We search 16 crystals that contain zirconium for a longitudinal speed of sound of 6.594 km/s, within 0.100 km/s. The calculations use PET-OMAD-S in UPET. One candidate is done at a time.

Known beforehand: the mean atomic mass of every candidate.

```
candidate              mean atomic mass (u)
ZrBe5 (P6/mmm)                           23
Zr2TiC3 (I4/mmm)                         44
ZrTiC2 (P4/mmm)                          41
Zr2Hf3N5 (R-3m)                          79
ZrHfSi2O8 (I-4m2)                        38
ZrRh3 (Cu3Au type)                      100
ZrHf4N5 (Immm)                           88
ZrTaSi (Fmmm)                           100
Zr5Al2C3 (R-3m)                          55
Zr3CN2 (Immm)                            52
Zr3HfSi8 (Cm)                            56
ZrTaWC3 (P3m1)                           82
LuZr2B6 (R-3m)                           47
ZrAlAu (half-Heusler)                   105
Zr2HfTiSi3Ge (Pm)                        71
Zr3Hf3RuN7 (I4mm)                        72
```

Earlier results for crystals that contain zirconium show a trend. Those with a higher mean atomic mass mostly have a lower longitudinal speed of sound. This guides the choice.

1. First candidate: Zr3CN2, giving 7.697 km/s.
2. Since the result is too high, the next candidate has a higher mean atomic mass. This is Zr2Hf3N5, with 79 u. Its result: 6.315 km/s.
3. A straight line through the last two results puts the target at a mean atomic mass of about 74 u. Of the candidates left, Zr3Hf3RuN7 comes nearest, at 72 u. It gives 6.465 km/s.
4. Linear estimate from the last two results: a mean atomic mass of about 66 u. The nearest remaining candidate is Zr2HfTiSi3Ge (71 u). Result: 5.974 km/s.
5. For Zr2HfTiSi3Ge the value went the wrong way. The rule of thumb failed here. The mean atomic mass is not the only factor. The search continues. Since the result is too low, the next candidate has a lower mean atomic mass. This is Zr3HfSi8, with 56 u. Its result: 6.602 km/s.

This is the crystal that was sought.